Suppose we need a crystal with a bulk modulus of 34 GPa, within 6 GPa, and we have 14 crystals of four elements to choose from. The bulk modulus is calculated with PET-OMat-S in UPET, one candidate at a time. For each candidate we also know the volume per atom from previous calculations. These values are collected in the following table.

| candidate | volume per atom (Å³) |
|---|---|
| Na5Sb5P6H2 (Cm) | 23.714 |
| CaMgHN (C2) | 13.368 |
| TiAlWMo (F-43m) | 15.691 |
| GaMo4Se4S4 (Cm) | 19.276 |
| ZrCoNiSi2 (I-4m2) | 13.648 |
| Sc4AlInN6 (C2/m) | 11.295 |
| Ga6Sb3As2P (P31m) | 26.384 |
| BaCaMg4Sb4 (P2/m) | 31.092 |
| MnFeNi5Pt (Pmmm) | 11.878 |
| HfMn3Fe3Ge6 (P2) | 13.954 |
| TiNiW2Ge8 (Pm) | 16.307 |
| GaTlCo4Re2 (R-3m) | 13.725 |
| Na4Co4As3P (Pmm2) | 17.362 |
| Ba2VSbO6 (P4/mmm) | 14.054 |

A helpful pattern comes from earlier results for crystals of four elements: when the volume per atom is larger, the bulk modulus is mostly lower. We use this to decide where to look.

1. For TiAlWMo, the first candidate, the result is 190 GPa.
2. To bring the value down toward the target, we pick a crystal with a larger volume per atom, namely BaCaMg4Sb4 with 31.092 Å³. It yields 37 GPa.

That is close enough to 34 GPa, which makes this crystal the one we wanted. We needed two runs to find it.